Using HSE06 in the unnamed plane-wave code, we vary the share of La replaced by Y for La2O3 (P-3m1) until its lattice parameter c comes to 6.041 Å, within 0.010 Å. We can run the calculations at 0, 25, 50, 75 and 100 %, and at no other settings.

We start at 75 % and obtain 5.926 Å. This is too low, and one run does not tell us which way to go. A second run at 50 % gives 6.011 Å. We are closer, but not there yet. Going further, to 0 %, gives 6.139 Å. Since the target falls between the runs at 0 % and 50 %, the next run is at 25 %, in between. The result is 6.063 Å. No setting meets the target of 6.041 Å. The neighbouring settings 25 % and 50 % give results on either side of it, but neither falls within the tolerance. The closer one is 25 %, with 6.063 Å. A straight line between the two results reaches the target at about 36 %.